**Which share of S replaced by Se gives CdS (zinc blende) the wanted Debye temperature**

Target: a Debye temperature of 183.81 K, within 2.00 K, for CdS (zinc blende). Setting varied: share of S replaced by Se. Method: PBEsol in VASP. No setting other than 0, 25, 50, 75 and 100 % can be run.

At 0 %, the first run yields 217.95 K. An extreme setting was tried first and returned a value above the target. The search continues on the one side left, with 25 %, which gives 209.27 K. A straight line through the two latest results meets the target near 98 %, so the next run uses 100 % and gives 183.57 K. The value falls within the tolerance, and no further runs are needed.